11 crystals that contain indium are candidates. Goal: minimum direct gap 0.63 eV within 0.04 eV. The minimum direct gap of each is computed in turn with PBE in SIESTA 5.4.2. Before these calculations, all structures had been relaxed with PBEsol. Candidates and their known mean atomic mass:

```
candidate   structure  mean atomic mass (u)
YInN2            C2/m                    58
Al2InAs2P        P3m1                    58
YGaIn2N4          I-4                    56
YSc2In2N5         R3m                    48
Y3AlIn2N6        P31m                    51
GaInO3           Pnma                    47
YInN2            Cmmm                    58
Y3InN4           Cmmm                    55
Y3InN4         I4/mmm                    55
Sc3InN4          C2/m                    38
AlIn4As3P2         C2                    77
```

For crystals that contain indium, earlier results indicate that minimum direct gaps mostly fall as mean atomic masses rise. Candidates are chosen accordingly. The first candidate is GaInO3, with a minimum direct gap of 1.81 eV. A candidate with a higher mean atomic mass should bring the value down. The next one is AlIn4As3P2, whose mean atomic mass is 77 u, and it gives 0.64 eV. This crystal is the one sought. Search complete.